# Films with (100) faces: identification of a crystal with a specified band gap

One candidate at a time, r2SCAN+D3(BJ) calculations in the unnamed code are used to find which of 11 films with (100) faces reaches a band gap of 1.28 eV, to within 0.10 eV.

Values of mean nearest-neighbour distance for the candidates are known from earlier calculations and are given in the following table.

| candidate | crystal structure | film | mean nearest-neighbour distance (Å) |
|---|---|---|---|
| GaAlN2(100) | P-4m2 | 4.7 Å | 1.84 |
| ScZrTaO6(100) | P4_2nm | 7.2 Å | 1.96 |
| Zr3Si(100) | P4_2/n | 10.9 Å | 2.74 |
| La4S3N2(100) | Pnnm | 10.2 Å | 2.52 |
| Ga2O3(100) | Pbcn | 11.0 Å | 1.90 |
| IrO2(100) | P4_2/mnm | 6.8 Å | 1.94 |
| Ag2HgGeSe4(100) | I-42m | 5.9 Å | 2.41 |
| SrCaO4(100) | I422 | 12.1 Å | 1.82 |
| BaBiClO2(100) | Cmcm | 11.6 Å | 2.43 |
| ZnCd2Se2S(100) | I-4m2 | 8.4 Å | 2.45 |
| BaCu2As2(100) | I4/mmm | 10.5 Å | 2.56 |

The selection was guided by earlier results for films with (100) faces, according to which those with a larger mean nearest-neighbour distance mostly have a smaller band gap.

1. Zr3Si(100) is calculated first: 0.00 eV.
2. Below target, hence a candidate with a smaller mean nearest-neighbour distance: BaBiClO2(100) (mean nearest-neighbour distance 2.43 Å) gives 2.29 eV.
3. From a straight line through the latest two points, a mean nearest-neighbour distance of about 2.57 Å is expected. BaCu2As2(100) (2.56 Å) is calculated next: 0.00 eV.
4. The target corresponds, by a straight line through the two latest results, to a mean nearest-neighbour distance of about 2.49 Å. La4S3N2(100) is closest at 2.52 Å. It gives 1.27 eV.

This result meets the target of 1.28 eV, so the crystal sought has been found, after four runs.